**ZnCO3 (R-3c): finding the pressure that gives a wanted maximum zone-centre phonon frequency without LO shift**

We looked for the pressure at which the maximum zone-centre phonon frequency without LO shift of ZnCO3 (R-3c) comes to 1432 cm⁻¹, allowing a tolerance of 4 cm⁻¹. Each run used PBEsol in Quantum ESPRESSO. Bear in mind that we can only look at 0, 5, 10, 15 and 20 GPa, since those are the settings for which runs can be done here.

Starting from 0 GPa, the first result is 1405 cm⁻¹.

The first run sat at one end of the available settings and its value came out too low. That leaves only the settings on one side, so the next run uses 10 GPa, which gives 1452 cm⁻¹.

From the last two runs, a linear estimate places the target at about 5.7 GPa. At 5 GPa, the closest available setting, the result is 1430 cm⁻¹.

The search is finished: the result lies within the tolerance, reached in three runs.